### Selecting from crystals of four elements a crystal with a required minimum direct gap

The question in this section is which of 10 crystals of four elements has a minimum direct gap of 1.6 eV, to within 0.1 eV. The minimum direct gap was calculated one candidate at a time with HSE06@PBE in GPAW. The geometries come from an earlier relaxation with r2SCAN. The following table lists the known mean atomic mass of each candidate.

| candidate | mean atomic mass (u) |
|---|---|
| K2SnPbF6 (P4/mmm) | 51.8 |
| Tl2SnAs2S6 (P-3) | 79.1 |
| LuYSi2O7 (C2/m) | 39.3 |
| KSn2BiO6 (P4/mmm) | 58.1 |
| MgZn2Cd3O6 (P31m) | 49.0 |
| GePbTeS (R3m) | 109.9 |
| Ba2NbBiO6 (Amm2) | 67.3 |
| Ca2WTeO8 (I-4) | 43.3 |
| KAgGeS3 (P2_1) | 52.6 |
| GePbH2O4 (I-42d) | 43.2 |

Earlier results for crystals of four elements show that those with a higher mean atomic mass mostly have a smaller minimum direct gap, and this was used to guide the choice of candidates. First, KAgGeS3 was calculated, and the result is 3.1 eV. The value is above the target, so the next candidate has a higher mean atomic mass. This is Ba2NbBiO6 (67.3 u), which gives 1.7 eV. The result is within the tolerance of the target, which means this is the crystal being looked for. The search took two runs.